Among 11 crystals that contain niobium, the one sought has a minimum direct gap of 0.9 eV, allowing 0.1 eV. Its minimum direct gap is obtained candidate by candidate with LDA in GPAW. The geometries used here come from an earlier relaxation with PBE+D3(BJ).

Below, the candidates appear with their mean atomic mass, which is known in advance.

```
candidate  structure  mean atomic mass (u)
ScNbP2Br2         Pm                 59.94
TaNbH2O6          R3                 37.19
NbSe2Br2        C2/m                 82.13
NbCl4           C2/m                 46.94
NbIBrO            C2                 78.93
NbI2O             C2                 90.68
NbAsO4        Pmn2_1                 38.64
NaNbSb2O6       P4mm                 45.54
NbAlBr2N2         Pm                 51.28
LiNbSb2O6       P4mm                 43.94
KNbSb2O6        P4mm                 47.15
```

In earlier results for crystals that contain niobium, crystals whose mean atomic mass is higher mostly had a smaller minimum direct gap. The search follows this rule within the family. A first calculation, for NbI2O, yields 0.6 eV. Since the result falls short of the target, NbIBrO follows, its mean atomic mass being lower at 78.93 u. The result is 0.6 eV. The value is below the target. A candidate with a lower mean atomic mass, ScNbP2Br2 at 59.94 u, gives 0.8 eV. This crystal matches the target of 0.9 eV and is the one that was looked for. The search ends after three runs.